This search looks for the biaxial strain in the (0001) plane at which the volume per atom of Co2Ir (P3m1) comes to 12.212 Å³, within 0.030 Å³, using PBE in VASP. For this question, the workflow performs runs at -3, -2, -1 and 0 % and at no intermediate setting.

Starting at 0 %, the calculation gives 12.399 Å³. Because stretching a crystal usually gives it more volume, a result that is too high points to −2 % as the next setting. That run gives 12.054 Å³.

A linear estimate from the last two runs puts the target near −1.1 %. We run at −1 %, the closest available setting, and obtain 12.225 Å³. The target of 12.212 Å³ is met within the tolerance, so no further run is needed.

The table below gives each run in turn, in the order in which it was made.

```
strain (%)	volume per atom (Å³)
0	12.399
-2	12.054
-1	12.225
```